**Controlling the density of NbMnB4 (Pmmm) with the strain along [010] under uniaxial stress**

We want to find the strain along [010] under uniaxial stress at which the density of NbMnB4 (Pmmm) reaches 6.129 g/cm³, within 0.010 g/cm³. To answer this, we run MACE-MPA-0 calculations in MACE. Only the following settings can be computed: -3, -1.5, 0, +1.5 and +3 %.

We start with -3 % and obtain 6.187 g/cm³.
We know that stretching a crystal usually lowers its density. With the current value too high, this points to 0 % as the next setting, and the run there gives 6.070 g/cm³.
If we draw a straight line through the last two results, it meets the target near -1.5 %. We therefore run at -1.5 %, the closest available setting, and obtain 6.128 g/cm³.
With this, the target of 6.129 g/cm³ is met within the tolerance, and we stop.